Using PBE+D3(BJ) in VASP 6.6.1, we calculate the minimum direct gap of 8 crystals of space group P-4m2 that contain sulfur one at a time until one comes to 0.5 eV, within 0.1 eV.

Earlier calculations give the following values of mean nearest-neighbour distance for the candidates.

```
candidate	mean nearest-neighbour distance (Å)
SnSO	2.21
ZrSO	2.21
Cd2SeS	2.57
SiGeS4	2.20
TiSO	2.06
HfSO	2.18
Zn2SeS	2.37
Cd2TeS	2.63
```

We choose with a rule drawn from earlier results for crystals of space group P-4m2 that contain sulfur: a larger mean nearest-neighbour distance mostly means a smaller minimum direct gap.

1. For the first candidate, ZrSO, the calculation gives 1.5 eV.
2. To bring the value down, we pick Cd2TeS, whose mean nearest-neighbour distance of 2.63 Å is larger. This yields 0.5 eV.

The search is therefore over: this crystal meets the requirement.